Runs with PET-OMat-S in UPET 0.3.1 were used to locate the share of Si replaced by Sn at which the volume per atom of VCoSi (half-Heusler) equals 14.27 Å³ to within 0.10 Å³. Only 0, 25, 50, 75 and 100 % are available as settings for the runs.

At 50 %, the first calculation gives 14.74 Å³. That is too high, and one run does not show which way to go, so the second run is at 0 %. It gives 13.28 Å³. Linearly, the last two runs point to about 34 %. The nearest setting is 25 %, and the calculation there gives 14.01 Å³. The search ends without a match. The results for 25 % and 50 %, which are adjacent settings, bracket 14.27 Å³, yet both miss the tolerance. Best is 25 % with 14.01 Å³, and interpolating linearly gives about 34 %.